## Looking among crystals that contain arsenic for a given band gap

I look among 13 crystals that contain arsenic for one with a band gap of 0.56 eV, to within 0.10 eV. Each candidate is calculated in turn with PBE in VASP. The structures were relaxed beforehand with r2SCAN, not with the method used here.

The mean atomic mass of each candidate, known before the search:

| candidate | structure | mean atomic mass (u) |
|---|---|---|
| Zn4AsPH2O10 | P1 | 29.41 |
| Tl3AsSe2S | Cm | 125.44 |
| In3SbAsP | Imm2 | 95.35 |
| AlIn5As5N | Pm | 82.47 |
| In3As2P | P3m1 | 87.55 |
| AlIn7AsN7 | Pm | 62.73 |
| SrPd2As2 | I4/mmm | 90.06 |
| CdGeAs2 | I-42d | 83.72 |
| ScAsO4 | I-4 | 30.65 |
| ZrAs | P6_3/mmc | 83.07 |
| Zn2AsHO5 | P-1 | 31.85 |
| AlGa4As5 | Imm2 | 68.05 |
| AlGa3Sb2As2 | Pmm2 | 78.69 |

I go by a trend from earlier results for crystals that contain arsenic: the ones with a higher mean atomic mass mostly have a smaller band gap.

I begin with Zn4AsPH2O10 and get 2.86 eV.

That is above the target. I move to a higher mean atomic mass and take AlGa4As5 (68.05 u), which gives 0.75 eV.

A straight line through the last two results puts the target at a mean atomic mass of about 71.53 u. Of the candidates left, AlGa3Sb2As2 is nearest (78.69 u), and it gives 0.18 eV.

Stopping the search. The rule I followed, together with the results so far, points to a mean atomic mass between 68.05 u and 78.69 u for the crystal I am after. I have no untried candidate in that window. Of everything I computed, AlGa4As5 came closest, at 0.75 eV.